## Locating the biaxial strain in the (0001) plane at which KInS2 (R-3m) reaches the wanted volume per atom

This search fixes the biaxial strain in the (0001) plane for which KInS2 (R-3m) reaches a volume per atom of 23.309 Å³, give or take 0.030 Å³. Calculations: PBEsol, VASP. We can run the calculations only at -0.75, 0, +0.75 and +1.5 %.

First run at 0 %: 23.528 Å³. The current value is too high. Because stretching a crystal usually gives it more volume, the search continues with -0.75 % and gets 23.296 Å³. That lies close enough to 23.309 Å³, and the search ends after two runs. An interpolation between the runs puts an exact 23.309 Å³ near -0.708 %.